To find a crystal with an effective electron mass of 0.15 mₑ, within 0.03 mₑ, among 10 crystals that contain gallium, we calculate the effective electron mass of the candidates one by one, with PBE in Quantum ESPRESSO 7.5.

Before choosing, we list the minimum direct gap of each candidate, which earlier calculations have already provided.

| candidate | structure | minimum direct gap (eV) |
|---|---|---|
| AlGa2In3N6 | Cm | 0.54 |
| Al6GaSb7 | R3m | 0.60 |
| Al4GaSb5 | R3m | 0.53 |
| Al4Ga3As6P | Cm | 1.16 |
| Ga2CdSe4 | I-4 | 1.33 |
| AlGaCu2O4 | C2/m | 1.40 |
| Y2GaH9 | P-3m1 | 2.52 |
| Sc3GaInN5 | R3m | 1.76 |
| Sc3GaO6 | R3 | 4.34 |
| AlGaO3 | R3c | 3.74 |

Among crystals that contain gallium, a larger minimum direct gap has mostly gone with a larger effective electron mass in earlier results. We use this to decide which candidate to try.

1. First we calculate Y2GaH9 and obtain 0.86 mₑ.
2. The result exceeds the target. Next comes Al6GaSb7, with a smaller minimum direct gap of 0.60 eV, and it gives 0.06 mₑ.
3. Too low. The next candidate, Al4Ga3As6P, has a larger minimum direct gap of 1.16 eV and gives 0.08 mₑ.
4. That is too low, so we turn to a crystal with a larger minimum direct gap: Ga2CdSe4, whose minimum direct gap is 1.33 eV. It gives 0.14 mₑ.

This is the crystal we were looking for, and the search ends here.